# SiC (P6_3mc): adjusting the biaxial strain in the plane normal to [001] to set the pressure

To find the biaxial strain in the plane normal to [001] at which SiC (P6_3mc) has a pressure of -5.7 GPa (within 0.4 GPa), I ran PBEsol calculations in the unnamed plane-wave code. Runs are restricted to the following settings: +0.75, +1.5, +2.25 and +3 %.

The first run is at +0.75 % and gives -2.9 GPa.

So far the value is too high. The next setting follows from the fact that stretching a crystal lowers the pressure in it, which points to +2.25 %. Its result is -8.2 GPa.

Drawing a straight line through the last two results gives roughly +1.54 %. The next run is at +1.5 %, the nearest available setting, and gives -5.6 GPa.

That is within the tolerance, so the search stops here.

All runs mentioned so far are collected below in the order they were run.

| strain (%) | pressure (GPa) |
|---|---|
| 0.75 | -2.9 |
| 2.25 | -8.2 |
| 1.5 | -5.6 |